# Search among crystals of space group C222_1 for a target band gap

The question was which of 13 crystals of space group C222_1 had a band gap of 4.568 eV, within 0.200 eV. It was answered by PBE calculations in GPAW, one candidate after another. The table below lists the formation energy of the candidates, taken from earlier calculations.

```
candidate  formation energy (eV/atom)
SnPb3C2                          1.17
Si2C                             0.38
HfSiO4                          -2.92
Ga2InAs3                        -0.31
Al3As2P                         -0.53
Sc3TaO7                         -3.25
TiTaSiC3                         0.00
TiSiO4                          -2.83
In3SbP2                         -0.18
ZrSiO4                          -2.94
SiCO4                           -1.75
MgZn2O3                         -1.81
SnSiO4                          -2.00
```

For crystals of space group C222_1, earlier results indicated that the band gap is mostly smaller where the formation energy is higher. This was used to pick candidates. First, SnSiO4 was calculated, giving 2.988 eV. This was too low, so a crystal with a lower formation energy came next: ZrSiO4, with a formation energy of -2.94 eV/atom. It gave 4.746 eV. The value was within the tolerance, so this crystal was taken as the result of the search.